Mg3As2 (Pn-3m): finding the biaxial strain in the (001) plane that gives the wanted minimum direct gap

We want the minimum direct gap of Mg3As2 (Pn-3m) to be 0.625 eV, give or take 0.010 eV. The setting we change is the biaxial strain in the (001) plane. Each run is a PBEsol calculation in the unnamed plane-wave code. The calculations can be done at 0, +0.8, +1.6 and +2.4 %. No other settings are available.

The first try is at 0 %, and it gives 0.710 eV.

Since the first setting was at the end of the list and gave a value that is too high, the remaining settings all lie on one side. We take +1.6 %. The result is 0.540 eV.

The linear estimate from the last two runs is about +0.80 %. The nearest setting is +0.8 %. There we get 0.628 eV.

That is within the tolerance, so the search stops here.

Here are all the runs from above, in the order in which they were done.

| strain (%) | minimum direct gap (eV) |
|---|---|
| 0 | 0.710 |
| 1.6 | 0.540 |
| 0.8 | 0.628 |